This section identifies which of 8 crystals of space group Pna2_1 reaches a band gap of 0.562 eV to within 0.100 eV. Each candidate is calculated in turn with PBE in VASP 6.6.1.

For each candidate, the mean nearest-neighbour distance from earlier calculations is given below.

| candidate | mean nearest-neighbour distance (Å) |
|---|---|
| ScAlN2 | 1.95 |
| LiGaO2 | 1.90 |
| MgGeN2 | 1.93 |
| ScInN2 | 2.13 |
| CdSb2 | 2.84 |
| MgSiN2 | 1.84 |
| CdAs2 | 2.52 |
| MgSiP2 | 2.33 |

The choice of candidates follows a trend from earlier results for crystals of space group Pna2_1: a larger mean nearest-neighbour distance mostly comes with a smaller band gap.

1. ScAlN2 is calculated first and gives a band gap of 3.012 eV.
2. Since the result exceeds the target, the next candidate has a larger mean nearest-neighbour distance. This is CdSb2 (2.84 Å), which gives 0.546 eV.

It is the crystal that was looked for, and the search ends here.